Finding a crystal with a chosen Young's modulus among crystals of space group Pmm2

Our task is to find, among 11 crystals of space group Pmm2, a crystal whose Young's modulus is 191 GPa, within 2 GPa. We use EAM in LAMMPS 22 Jul 2025 and calculate one candidate after another. Here is the volume per atom for each candidate, as found in earlier calculations:

```
candidate    volume per atom (Å³)
Fe3Pd5                     13.627
Co3NiPdPt                  12.322
AgAuPt2                    15.741
Fe4Ni2PdPt                 12.088
Fe2Co2Ni3Pd                11.744
Fe2CoNi4Pt                 11.353
Co6CuPd                    11.728
Fe2Ni3Pt3                  12.199
Co4Ni5Cu3                  11.193
Cu2AgAu                    14.731
Fe3Cu5                     11.873
```

Here is a helpful pattern from earlier results: among crystals of space group Pmm2, the Young's modulus mostly falls as the volume per atom rises. So we let the volume per atom guide our choice.

We start with Fe2Ni3Pt3. Its Young's modulus comes out as 136 GPa.

To bring the value up, we go to a crystal with a smaller volume per atom: Co4Ni5Cu3, at 11.193 Å³. This gives 192 GPa.

This crystal matches the target of 191 GPa, so we are done after two runs.